**Determination of the strain along [001] under uniaxial stress that yields a prescribed band gap in LiInO2 (I4_1/amd)**

The strain along [001] under uniaxial stress at which the band gap of LiInO2 (I4_1/amd) reaches 1.866 eV, within 0.007 eV, is sought here by calculations with PBEsol in the unnamed plane-wave code. The settings considered here are restricted to -2, -1, 0, +1 and +2 %.

A first calculation at 0 % gives 1.927 eV. The value is too high. To determine which way the setting should be changed, a further run is performed at +1 %, which gives 1.888 eV. A linear estimate from the last two runs places the target near +1.6 %. The closest setting available is +2 %, and it yields 1.852 eV. Between the neighbouring settings +1 % and +2 %, the computed values pass the target of 1.866 eV, but neither is within the tolerance. The smallest deviation is found for +2 %, at 1.852 eV. Interpolating linearly between the two gives an estimate of about +1.6 % for the target.